## Picking from crystals of four elements a crystal with the right formation energy

Among 13 crystals of four elements, the aim was to find one whose formation energy is −0.793 eV/atom, give or take 0.100 eV/atom. Each candidate was calculated in turn with PBE, using VASP 6.6.1. The candidates' volumes per atom, from calculations done earlier, are set out in this table:

| candidate | structure | volume per atom (Å³) |
|---|---|---|
| Si2GeSnSe8 | P3 | 38.5 |
| MgZn3Ge4O12 | C2 | 12.2 |
| Tb2Tl3Fe8Co6 | R-3m | 15.4 |
| In2Pt10SeC | Pmmm | 16.2 |
| AlGaIn2P4 | Cm | 23.5 |
| Y2CoNi11P7 | Pm | 12.3 |
| Si2GeSn2C3 | R3m | 15.9 |
| Sr2HfSnO6 | P4/mmm | 14.0 |
| Al3CuPtRh3 | P4mm | 13.6 |
| ScTaPb2O6 | Pmm2 | 14.2 |
| MgZn4GaOs2 | R-3m | 14.7 |
| ZrHfPb2O6 | Pmm2 | 14.7 |
| CaFeCoAs2 | I-4m2 | 16.9 |

For crystals of four elements, previous results suggest that where the volume per atom is larger, the formation energy is mostly higher too. I let that guide the search.

The search began with AlGaIn2P4, giving −0.350 eV/atom.

That is too high, so the next candidate had a smaller volume per atom: CaFeCoAs2, at 16.9 Å³. It gave −0.575 eV/atom.

With the result too high, I turned to Tb2Tl3Fe8Co6, which has a smaller volume per atom (15.4 Å³), and obtained 0.287 eV/atom.

With Tb2Tl3Fe8Co6 the search went backwards, despite the rule of thumb, so the volume per atom evidently isn't everything. Being above the target, this pointed towards a smaller volume per atom, so I took MgZn3Ge4O12 next, with a volume per atom of 12.2 Å³, and got −1.699 eV/atom.

A linear estimate from the last two points suggests a volume per atom of roughly 13.7 Å³. The closest remaining candidate is Al3CuPtRh3 at 13.6 Å³, which gave −0.853 eV/atom.

So this is the crystal in question, and the search ended after five runs.